The task is to find the biaxial strain in the (0001) plane at which the density of Sc4AlN5 (R-3m) reaches 4.012 g/cm³, within 0.010 g/cm³. Each run is a PBE calculation in VASP. Runs are available only at the following settings: 0, +1, +2 and +3 %.

The search starts at 0 %, where the result is 4.209 g/cm³. The current value is too high. Since stretching a crystal usually lowers its density, the next run uses +2 %, which gives 4.078 g/cm³.

Drawing a straight line through the last two results puts the target near +3.0 %. The next run uses +3 % and gives 4.015 g/cm³. This value is close enough to the target, and the search stops here.